The goal is a band gap of 3.693 eV, within 0.200 eV. The candidates are 10 crystals that contain magnesium. We calculate them one after the other with PBE0@PBE, using GPAW. The crystal structures were relaxed beforehand with another method, PBEsol. Below is the mean atomic mass of each candidate. These values are already known.

| candidate | structure | mean atomic mass (u) |
|---|---|---|
| MgGeN2 | R-3m | 31.24 |
| MgGaInO4 | R3m | 38.98 |
| Mg3ZnO4 | I4/mmm | 25.29 |
| K2MgHfO4 | C2/m | 43.12 |
| MgSnAs2 | I-42d | 73.21 |
| MgZn2CdS4 | Pm | 49.46 |
| MgZnO2 | P-6m2 | 30.42 |
| MgZnSe2 | R-3m | 61.91 |
| CaMgAl4O8 | F-43m | 21.45 |
| MgGeSb2 | Pna2_1 | 85.11 |

Among crystals that contain magnesium, the band gap is mostly smaller where the mean atomic mass is higher. This is known from earlier results. We choose candidates with it in mind. We start with MgGaInO4. Its band gap comes out as 4.353 eV. This is too high. So we pick a crystal with a higher mean atomic mass: K2MgHfO4, with 43.12 u. It gives 6.353 eV. With K2MgHfO4, we are further from the target than before. The rule of thumb is not exact, and the mean atomic mass is not the whole story. We continue. Since the value exceeds the target, MgSnAs2 follows, with a higher mean atomic mass (73.21 u) and a result of 1.765 eV. A straight line through the last two results reaches the target at a mean atomic mass of about 60.57 u. The nearest remaining candidate is MgZnSe2, with 61.91 u. We get 1.854 eV. The value is below the target. So the next crystal should have a lower mean atomic mass. MgZn2CdS4 has 49.46 u, and it gives 3.869 eV. This value is close enough to 3.693 eV. We have found our crystal.